The share of S replaced by Te at which the lattice parameter a of CdS (zinc blende) attains 6.506 Å, to within 0.030 Å, is to be determined. For this purpose, calculations are carried out with PBEsol using VASP 6.6.1. The settings open to calculation are restricted to 0, 25, 50, 75 and 100 %.

A first calculation is made at 25 %, giving 5.998 Å. This falls short of the target, but one run alone does not reveal how the value responds to the setting. A second run at 75 % gives 6.327 Å. The change was in the right sense but insufficient. A run further on, at 100 %, follows and yields 6.493 Å. Since this falls within the tolerance, the search is complete, three runs having been made.